## Matching a target band gap within a set of crystals of three elements

The target is a band gap of 7.277 eV ± 0.200 eV. Among 12 crystals of three elements, candidates are calculated one by one using PBE0 (VASP 6.6.1). The calculations used structures relaxed at the LDA level. The mean atomic mass of each candidate is known beforehand and listed below.

```
candidate,structure,mean atomic mass (u)
ZrGe5N8,R-3m,40.5
Cd3TeS2,P3m1,88.2
NaSnP,P6_3mc,57.6
Si14SnPb,P-42m,44.9
Zn2SeS,P3m1,60.4
AlInO3,R3c,38.0
BaCO3,R32,39.5
Sc2Si2O7,C2/m,23.5
SnPbO3,P4mm,74.8
AlCuO2,R-3m,30.6
GaInAs2,P3m1,83.6
Cd2SeS,P3m1,84.0
```

The selection is guided by earlier results for crystals of three elements: in these, the band gap mostly falls as the mean atomic mass rises. For NaSnP, the first candidate, the calculated band gap is 1.812 eV. The result is too low. Next is a crystal with a lower mean atomic mass: Sc2Si2O7, with 23.5 u. It gives 7.346 eV. The crystal therefore matches the target of 7.277 eV within tolerance, after two runs.